This exercise looks for a bulk modulus of 45.22 GPa, within 7.00 GPa, among 9 crystals of two elements. Candidates are run one after the other with r2SCAN in VASP. Previous calculations provide the volume per atom of each candidate. The table lists them.

```
candidate            volume per atom (Å³)
TaPd (P4/mmm)                      16.108
ZrAg (P4/nmm)                      20.007
TiC (rock salt)                    10.169
PdSe (P4_2/mmc)                    21.874
InTe (CsCl type)                   28.729
CaAl2 (cubic Laves)                21.224
AgO (P4_2/mmc)                     14.516
CdO (P4_2/mnm)                     17.206
FeSi (P2_13)                       10.685
```

Earlier results for crystals of two elements suggest a rule. Those with a larger volume per atom mostly show a lower bulk modulus, and this steers the choice.

For FeSi, the first candidate, the calculation gives 244.98 GPa.

The result exceeds the target. We pick a crystal with a larger volume per atom, PdSe at 21.874 Å³, and obtain 90.42 GPa.

Since the value is above the target, the next choice is InTe, whose volume per atom is larger at 28.729 Å³. The result is 41.87 GPa.

InTe reaches 41.87 GPa, close enough to 45.22 GPa, after three runs.